The question considered is which of 11 crystals of space group P3m1 reaches a band gap of 2.4 eV, with a tolerance of 0.1 eV. The band gap is computed candidate by candidate, with WC in FLEUR. The crystal structures were relaxed beforehand with LDA.

Listed below is the mean atomic mass of each candidate, which is known beforehand.

```
candidate   mean atomic mass (u)
Cd6Te2SeS3                    92
YGa5N6                        43
Zn2TeSe                       84
Ga3AlN4                       37
WMoSi2C4                      48
SiGe2Sn                       73
Hg6Te2SeS3                   136
ScGa5N6                       40
AlGa5N6                       38
Cd2TeSe                      108
Hg2TeSe                      152
```

Among crystals of space group P3m1, a higher mean atomic mass has mostly gone with a smaller band gap in earlier results, and the search uses this as a guide.

Calculated first, Hg2TeSe has a band gap of 0.0 eV. This result is too low. A crystal with a lower mean atomic mass is therefore next. This is WMoSi2C4, with a mean atomic mass of 48 u. It gives 0.0 eV. Since the result is below target, Ga3AlN4 is chosen for its lower mean atomic mass of 37 u. It gives 2.4 eV. This crystal is the one that was sought, and the search ends here.